This search asks which of 12 crystals of three elements has a volume per atom of 9.8 Å³ to within 0.7 Å³. Candidates are calculated one by one with r2SCAN, using VASP.

Each candidate's mean atomic mass is available in advance, as listed below.

| candidate | mean atomic mass (u) |
|---|---|
| Mg4TeSe3 (P-43m) | 58 |
| GeC2N4 (Pn-3m) | 22 |
| ZnSiO3 (Amm2) | 28 |
| KHgS (C2/m) | 91 |
| CuAu3Sn4 (C2/m) | 141 |
| YRu2Ge2 (I4/mmm) | 87 |
| Nb6CN5 (P2/m) | 53 |
| Mg2Cd3Te5 (R3m) | 102 |
| RuSiO4 (Cmmm) | 32 |
| LuScO3 (R3m) | 54 |
| Al2Ni3Cu3 (Pmm2) | 53 |
| ZrTi4N5 (Immm) | 35 |

For crystals of three elements, earlier results suggest that the mean atomic mass and the volume per atom tend to rise together. That helps in choosing which candidate to try.

For LuScO3, the first candidate, the volume per atom is 13.2 Å³. Since the value is too high, we move to ZrTi4N5, which has a lower mean atomic mass (35 u). The result is 10.1 Å³. This crystal meets the target of 9.8 Å³, so the search stops after two runs.